The aim is to find the biaxial strain in the (001) plane that brings the in-plane stress of CoSi2 (fluorite) to 2.353 GPa, to within 0.200 GPa. Calculations use LDA in CP2K. The available settings are -1, -0.5, +0.5 and +1 %, and runs are limited to these.

We start at -0.5 % and obtain -1.210 GPa.

Next comes +1 %, chosen because more stretching needs more tensile stress and the value so far is too low. This run gives 2.411 GPa. That is close enough to the target of 2.353 GPa, and the search stops here.